Finding the share of In replaced by Al that gives GaIn3Te4 (I-42m) the wanted lattice parameter c

The question was at which share of In replaced by Al the lattice parameter c of GaIn3Te4 (I-42m) comes to 6.865 Å, within 0.008 Å. I answered it by calculations with PBEsol in VASP 6.6.1. The calculations can only be carried out at 0, 33.3, 66.7 and 100 %, so the answer is limited to these settings.

The first run, at 0 %, gave 6.880 Å. With the extreme setting of the first run giving too high a result, every remaining candidate lay on a single side of it. Of these, 66.7 % was tried next, and the calculation returned 6.607 Å.

With the target between the values at 0 % and 66.7 %, I chose 33.3 % in between. It gave 6.861 Å. With this result the target is met within the tolerance, after three runs.

I have collected all of these runs in the following table, in chronological order.

| share replaced (%) | c (Å) |
|---|---|
| 0 | 6.880 |
| 66.7 | 6.607 |
| 33.3 | 6.861 |